Among 11 crystals that contain hafnium, a crystal with a mean nearest-neighbour distance of 2.737 Å (tolerance 0.030 Å) was sought. Each candidate was calculated in turn with vdW-DF-cx in SIESTA. Known values of the mean atomic mass for the candidates are tabulated below.

| candidate | mean atomic mass (u) |
|---|---|
| Zr3HfO8 (P-4m2) | 48 |
| Hf3GaN2 (Immm) | 106 |
| HfAl2Ru (F-43m) | 83 |
| HfNbTe3S (P3m1) | 114 |
| HfWO5 (I4mm) | 63 |
| HfB (rock salt) | 95 |
| HfRu3N4 (C2/m) | 67 |
| HfTiCN (P3m1) | 63 |
| HfW3S8 (P-6m2) | 82 |
| Hf3TeSe4S (Cm) | 112 |
| HfO2 (P4_2/nmc) | 70 |

Among crystals that contain hafnium, earlier data showed mean atomic mass and mean nearest-neighbour distance mostly rising together: a higher mean atomic mass usually meant a larger mean nearest-neighbour distance. Candidates were picked accordingly.

The first candidate was HfW3S8, with a mean nearest-neighbour distance of 2.450 Å.

To bring the value up, a higher mean atomic mass was needed. Hf3TeSe4S, at 112 u, was calculated and returned 2.631 Å.

With the result too low, the search moved to a higher mean atomic mass: HfNbTe3S (114 u), which gave 2.742 Å.

The result met the target of 2.737 Å within the tolerance, so this was the crystal being sought.